**Adjustment of biaxial strain in the (0001) plane to reach a set c-axis lattice thermal conductivity at 300 K for AlBPN (P3m1)**

Calculations with PBEsol in VASP were used to find at which biaxial strain in the (0001) plane the c-axis lattice thermal conductivity at 300 K of AlBPN (P3m1) came to 127 W/(m K), within 1 W/(m K). The available settings were limited to 0, +0.8, +1.6 and +2.4 %, and no runs were made at other values.

The run at +1.6 % came first and gave 111 W/(m K).
With the result too low and no direction yet known, the next run was placed at 0 %. It gave 127 W/(m K).
The result lay within the tolerance around the target of 127 W/(m K), so no further run was made.